Crystals that contain magnesium selected by longitudinal speed of sound

Among 10 crystals that contain magnesium, one with a longitudinal speed of sound of 3.8 km/s within 0.1 km/s is sought. Candidates are calculated one after another using PET-MAD-S 1.6 in UPET. Values of volume per atom for the candidates, obtained in earlier calculations, are collected in the table below.

```json
[
  {"candidate": "Mg3ZnSi2Sn2N8", "structure": "C2", "volume per atom (Å³)": 12.1},
  {"candidate": "Mg4SiGe", "structure": "P4/nmm", "volume per atom (Å³)": 21.3},
  {"candidate": "MgPbS2", "structure": "R-3m", "volume per atom (Å³)": 22.1},
  {"candidate": "Mg4TeS3", "structure": "P3m1", "volume per atom (Å³)": 25.1},
  {"candidate": "Mg3SbAs", "structure": "P2/c", "volume per atom (Å³)": 23.6},
  {"candidate": "Li4Mg8Ga3Ag", "structure": "Pm-3m", "volume per atom (Å³)": 18.0},
  {"candidate": "MgCdHg2Se4", "structure": "Pmm2", "volume per atom (Å³)": 28.6},
  {"candidate": "Mg10Al3Tl", "structure": "Cm", "volume per atom (Å³)": 21.6},
  {"candidate": "MgSnO3", "structure": "R-3", "volume per atom (Å³)": 11.3},
  {"candidate": "MgCd2C3N6", "structure": "C2/m", "volume per atom (Å³)": 12.4}
]
```

For crystals that contain magnesium, previous results show a lower longitudinal speed of sound in most cases where the volume per atom is larger. This relation directs the search. The initial calculation, for Mg4SiGe, yields 6.9 km/s. This is too high, so a crystal with a larger volume per atom is taken next: MgCdHg2Se4, whose volume per atom is 28.6 Å³. It gives 3.3 km/s. As the result falls short of the target, the next candidate has a smaller volume per atom. This is Mg4TeS3, at 25.1 Å³, which gives 5.3 km/s. The search ended without a match. The results so far and the rule that guided the search place the wanted crystal at a volume per atom between 25.1 Å³ and 28.6 Å³, but none of the untried candidates lies in that range. The closest result was that of MgCdHg2Se4, at 3.3 km/s.